Calculations with PET-OMAD-S in UPET are used to find the strain along [001] under uniaxial stress at which the density of Ir2B3 (C2/m) comes to 14.022 g/cm³, to within 0.007 g/cm³. Calculations are available only at -1.5, -0.75, 0, +0.75 and +1.5 %.

The search begins at 0 %, where the result is 14.054 g/cm³. Stretching a crystal usually lowers its density, as is known. As the value so far is too high, the search continues with +1.5 %, which produces 13.991 g/cm³.

A straight line through the last two runs reaches the target at about +0.76 %. The nearest available setting lies at +0.75 %, where the result is 14.019 g/cm³. The result meets the target of 14.022 g/cm³ within the tolerance, so the search stops after three runs.